# Searching crystals that contain carbon for a wanted minimum direct gap

Which of 13 crystals that contain carbon has a minimum direct gap of 0.69 eV, within 0.10 eV? I calculated the minimum direct gap for one candidate at a time, using PBEsol in Elk. Structure relaxation was done earlier, with PBE.

The candidates and their known mean atomic masses are as follows.

```
candidate,structure,mean atomic mass (u)
ZrSiC2,R3m,36
Ga2CS,P3m1,46
TiSiC2,P6_3mc,25
HfC,zinc blende,95
SnC,zinc blende,65
SnC,wurtzite,65
SiC,zinc blende,20
SiC,wurtzite,20
HfSiC2,R3m,58
SiC7,P-43m,14
HfSiC2,P6_3mc,58
TiC,zinc blende,30
Si3PbC4,P3m1,42
```

Earlier results for crystals that contain carbon show that those with a higher mean atomic mass mostly have a smaller minimum direct gap. I used this to choose the candidates.

I started with HfC. Its minimum direct gap comes out as 0.24 eV. Since the value is too low, the next choice is SnC (zinc blende), whose mean atomic mass is lower at 65 u. The result is 0.63 eV. This crystal is the one being sought, so the search ends after two runs.